Among 12 crystals of three elements, a crystal with a band gap of 1.128 eV within 0.100 eV is sought. The band gap is calculated for one candidate at a time, with vdW-DF-C09 in SIESTA. Before these calculations, the structures were relaxed with PBE. The mean atomic mass is already known for each candidate and is listed below.

| candidate | structure | mean atomic mass (u) |
|---|---|---|
| SiGeO4 | P2/c | 27.5 |
| Ga3InO6 | Cm | 42.0 |
| ScInO3 | C2/m | 41.6 |
| BiSbO4 | P-4m2 | 65.8 |
| MgZn2O3 | P3m1 | 33.8 |
| Cu2AgPt | R-3m | 107.5 |
| MgAg4Sb2 | R-3m | 99.9 |
| Sr2RuO4 | I4/mmm | 48.6 |
| Si3SnO8 | R3m | 27.6 |
| GaNi2Bi | Pmn2_1 | 99.0 |
| TaBiO4 | P-4m2 | 75.7 |
| AlGaS3 | C2/m | 38.6 |

Among crystals of three elements, a higher mean atomic mass has mostly gone with a smaller band gap in earlier results. The choice of candidate is guided by this.

1. The search starts with AlGaS3, which gives 1.354 eV.
2. With the result too high, Ga3InO6 is calculated next, as its mean atomic mass of 42.0 u is higher. The value obtained is 1.168 eV.

The target of 1.128 eV is met, so this is the crystal that was looked for.